# Matching a desired electron affinity across films that contain cadmium

Which of 10 films that contain cadmium has an electron affinity of 4.158 eV, within 0.040 eV? The electron affinity is determined for one candidate at a time with Quantum ESPRESSO 7.5 using PBE.

The table below lists the band gap of each candidate, taken from earlier calculations.

| candidate | crystal structure | film | band gap (eV) |
|---|---|---|---|
| CdSb(001) | Pbca | 13.1 Å | 0.4 |
| Cd2SeS(11-20) | P3m1 | 4.3 Å | 2.2 |
| MgCd2Te3(11-20) | P3m1 | 9.3 Å | 1.7 |
| CdSnS3(11-20) | R-3 | 13.2 Å | 0.9 |
| MgCdSeS(11-20) | R3m | 6.3 Å | 2.2 |
| Cd3Se2S(100) | Imm2 | 4.3 Å | 1.9 |
| AlInCdO4(11-20) | R3m | 5.0 Å | 0.9 |
| Zn4CdTeS4(11-20) | R3m | 6.0 Å | 1.9 |
| Cd5Se4S(11-20) | R3m | 6.5 Å | 1.5 |
| MgCdSe2(11-20) | P3m1 | 4.3 Å | 2.6 |

The choice of candidates was guided by earlier results for films that contain cadmium, in which a larger band gap is mostly accompanied by a smaller electron affinity.

The first calculation, for MgCd2Te3(11-20), returns 3.765 eV.

Too low a result leads next to CdSnS3(11-20), whose band gap of 0.9 eV is smaller, and the calculation gives 5.545 eV.

Drawing a straight line through the two most recent results places the target at a band gap of roughly 1.5 eV, which leads to Cd5Se4S(11-20) (1.5 eV) and a result of 4.210 eV.

Taken together, the results obtained so far and the rule that guided the search place the desired crystal at a band gap between 1.5 eV and 1.7 eV, yet none of the untried candidates falls within that window. The closest value came from Cd5Se4S(11-20), at 4.210 eV.